Tuning the band gap of BaSn2PbO6 (Amm2) by biaxial strain in the (001) plane

To pin down the biaxial strain in the (001) plane at which BaSn2PbO6 (Amm2) had a band gap of 1.880 eV, within 0.010 eV, a series of r2SCAN runs was made in VASP 6.6.1. Only a fixed set of settings was available for the simulations: -1, -0.5, 0, +0.5 and +1 %.

The initial run was made at −1 % and gave 1.917 eV. An extreme setting opened the search and produced a value above the target. The next step therefore went the only way left, to −0.5 %, where the result was 1.875 eV. The value was within the tolerance of the target, which ended the search after two runs.